Finding the share of Ag replaced by Ni at which Al3Ag2 (P-3m1) attains a target lattice parameter c

At what share of Ag replaced by Ni does the lattice parameter c of Al3Ag2 (P-3m1) come to 5.2500 Å, within 0.0300 Å? Calculations with PBE in the unnamed plane-wave code provide the answer. Only a fixed set of settings could be run, namely 0, 25, 50, 75 and 100 %.

The first run, at 100 %, gave 4.9204 Å. At the extreme setting used first, the result came out too low. This left settings on one side only, and the following run, at 50 %, gave 5.1260 Å. A straight line through the last two runs reaches the target at about 20 %. The nearest available setting is 25 %, and it gave 5.2520 Å. This is within the tolerance, so the search ended there after three runs.